Among 9 crystals of space group R3m, we look for a transverse speed of sound of 3.25 km/s within 0.09 km/s, computing each candidate with PBE in VASP 6.6.1. For each candidate, the mean nearest-neighbour distance is known from earlier calculations. The table lists these values.

| candidate | mean nearest-neighbour distance (Å) |
|---|---|
| Al4InAs2P3 | 2.42 |
| ZnGeN2 | 1.89 |
| GaAlN2 | 1.92 |
| Si6GeSn | 2.42 |
| AlInP2 | 2.43 |
| ZnCd3Se3S | 2.51 |
| BaSrSO | 2.84 |
| HfZnP2 | 2.44 |
| Mg2AsBr | 2.58 |

Among crystals of space group R3m, a larger mean nearest-neighbour distance has mostly gone together with a lower transverse speed of sound in earlier results, and the search makes use of this.

We start with Al4InAs2P3. The calculation gives 3.45 km/s. Too high. Next comes HfZnP2, with a larger mean nearest-neighbour distance of 2.44 Å. We obtain 1.67 km/s. To raise the result, we pick AlInP2, whose mean nearest-neighbour distance is smaller at 2.43 Å. The calculation gives 3.25 km/s. With its value inside the tolerance around the target of 3.25 km/s, this crystal completes the search after three runs.